Matching a target effective electron mass within crystals that contain indium

13 crystals that contain indium are candidates. Target effective electron mass: 0.059 mₑ, within 0.010 mₑ. Each is calculated in turn with PBEsol in VASP.

Each candidate already has a calculated band gap, listed below.

| candidate | structure | band gap (eV) |
|---|---|---|
| ZnIn2Se3S | Cm | 0.926 |
| Al2In2SbAs3 | Pmm2 | 0.399 |
| ScGaInN3 | Pc | 1.258 |
| La2ScInO6 | Fm-3m | 2.471 |
| Ga3InP4 | R3m | 1.010 |
| Y2GaInN4 | R3m | 1.012 |
| YSc4In2N7 | Cm | 0.785 |
| Rb2InAgCl6 | Fm-3m | 0.764 |
| Al2GaIn5N8 | Cm | 0.525 |
| AlInAs2 | Pmc2_1 | 0.693 |
| Al4InAs3P2 | R3m | 0.685 |
| Ga2In3AsP4 | Imm2 | 0.515 |
| AlGa3In4N8 | P-4 | 0.576 |

Earlier results for crystals that contain indium show that those with a larger band gap mostly have a larger effective electron mass. This guides the choice. The first candidate, YSc4In2N7, gives 0.365 mₑ. This is too high, so a crystal with a smaller band gap is taken next: Ga2In3AsP4, whose band gap is 0.515 eV. It gives 0.052 mₑ. That meets the target. The search ends with this crystal after two runs.